**Choosing the biaxial strain in the (001) plane for a set density in GeSnSeS3 (Ima2)**

This search looks for the biaxial strain in the (001) plane that gives GeSnSeS3 (Ima2) a density of 4.492 g/cm³ ± 0.020 g/cm³. The runs are made with PBEsol in Quantum ESPRESSO. The available settings are limited to -1.5, 0, +1.5 and +3 %.

The search begins at -1.5 %, which gives 4.704 g/cm³.

So far the value is too high. It is known that stretching a crystal usually lowers its density. This points to +1.5 % as the next setting. The result is 4.496 g/cm³.

This lies within the tolerance. The search ends after two runs.